This section locates the biaxial strain in the (001) plane at which the calculated volume per atom of Sc3AlN4 (P2_1/m) equals 10.091 Å³, within 0.030 Å³. All runs use r2SCAN in VASP. Calculations are available only at -3.6, -2.4, -1.2 and 0 %.

At 0 %, the initial calculation yields 10.687 Å³.

The value obtained so far is too high. It is known that stretching a crystal usually gives it more volume, so the search moves to -1.2 % and obtains 10.481 Å³.

A linear estimate from the last two points places the target near -3.5 %. We run the closest setting, -3.6 %, and obtain 10.073 Å³.

This lies within the tolerance, and the search ends after three runs.